## Memo: which of the crystals that contain boron meets the wanted density of states at the Fermi level

This memo covers a search through 9 crystals that contain boron for a density of states at the Fermi level of 0.22 states/eV per atom, with a tolerance of 0.02 states/eV per atom. I run PBE calculations in the unnamed plane-wave code on one candidate at a time.

The candidates and their mean nearest-neighbour distances, taken from earlier calculations, are listed below.

| candidate | mean nearest-neighbour distance (Å) |
|---|---|
| Ni6Pb2B (P-62m) | 2.281 |
| InBSbN (P3m1) | 1.907 |
| Ti6Si2B (P-62m) | 2.503 |
| FeB (Cmcm) | 1.971 |
| YB6 (Pm-3m) | 1.827 |
| LaB6 (Pm-3m) | 1.859 |
| GdB6 (Pm-3m) | 1.836 |
| InBSbAs (R3m) | 2.321 |
| Mg6Si2B (P-62m) | 2.638 |

I picked the candidate using earlier results for crystals that contain boron, where the density of states at the Fermi level is mostly higher when the mean nearest-neighbour distance is larger.

The first candidate is Ti6Si2B, with a density of states at the Fermi level of 0.61 states/eV per atom.

The value lies above the target, which points to a smaller mean nearest-neighbour distance. The next candidate is FeB, with 1.971 Å, and it yields 0.77 states/eV per atom.

Contrary to the rule, FeB ends up further from the target. Mean nearest-neighbour distance does not decide everything, and the search goes on. Since the result is above the target, I picked a crystal with a smaller mean nearest-neighbour distance: GdB6, at 1.836 Å. It gives 0.23 states/eV per atom.

That matches the target of 0.22 states/eV per atom, and the search ends after three runs.